Which of these 14 crystals that contain arsenic has a minimum direct gap of 0.61 eV, within 0.06 eV? I calculate the minimum direct gap one candidate at a time, with AM05 in SIESTA 5.4.2. Each candidate with its known mean atomic mass:

| candidate | mean atomic mass (u) |
|---|---|
| AlInAs2 (R3m) | 72.91 |
| Al4AsP3 (Amm2) | 34.47 |
| Al3As2P (P3m1) | 43.63 |
| Ga5AsP4 (I-4m2) | 54.74 |
| Ga4As3P (Pmm2) | 66.83 |
| NaBeAs (P6_3/mmc) | 35.64 |
| B4SbAs3 (Cm) | 48.72 |
| Al5InAs6 (P3m1) | 58.27 |
| GaInAsP (Pmm2) | 72.61 |
| CdSiAs2 (I-42d) | 72.58 |
| Al6GaSbAs6 (Cm) | 57.35 |
| AlGaIn2As4 (P-42m) | 78.25 |
| AgAsO2 (C2/m) | 53.70 |
| KSnAs (P6_3mc) | 77.58 |

Earlier results for crystals that contain arsenic show that those with a higher mean atomic mass mostly have a smaller minimum direct gap. I use this to choose candidates.

1. I begin with AgAsO2 and get a minimum direct gap of 1.91 eV.
2. The result is above the target, so the next pick has a higher mean atomic mass. That is AlGaIn2As4, with 78.25 u, and it gives 0.25 eV.
3. A straight line through the last two results puts the target at a mean atomic mass of about 72.93 u. Of those left, AlInAs2 comes nearest, at 72.91 u. It gives 0.58 eV.

This crystal fits, which ends the search.